### Which of the films with (001) faces that contain gold has the wanted surface energy

Among 11 films with (001) faces that contain gold, which one has a surface energy of 1.36 J/m², within 0.03 J/m²? PBEsol calculations in GPAW 26.7.0 are run for one candidate at a time. Mean nearest-neighbour distance for each candidate, from earlier calculations:

| candidate | crystal structure | film | mean nearest-neighbour distance (Å) |
|---|---|---|---|
| CuAu2(001) | C2/c | 11.4 Å | 2.7028 |
| CuAuSn(001) | I4/mmm | 19.2 Å | 2.7046 |
| AgAu4(001) | C2/m | 18.4 Å | 2.8378 |
| AuSn4(001) | Ccce | 12.9 Å | 2.7771 |
| GaAu(001) | Pnma | 9.5 Å | 2.6084 |
| BeAu(001) | P2_13 | 7.0 Å | 2.3725 |
| Au(001) | fcc | 4.2 Å | 2.8687 |
| AgAu2Sn(001) | Cmcm | 4.9 Å | 2.9067 |
| Cu3Au2(001) | C2/m | 5.6 Å | 2.5033 |
| AlAu2(001) | I4/mmm | 8.8 Å | 2.7234 |
| AlAu(001) | Pnma | 12.5 Å | 2.5775 |

For films with (001) faces that contain gold, earlier results indicate that the surface energy is mostly lower where the mean nearest-neighbour distance is larger. The search uses this to decide which candidate to try. CuAuSn(001) is calculated first. It gives 0.81 J/m². Too low. Next is a crystal with a smaller mean nearest-neighbour distance, BeAu(001) at 2.3725 Å. Result: 1.34 J/m². That matches 1.36 J/m². Search done after two runs.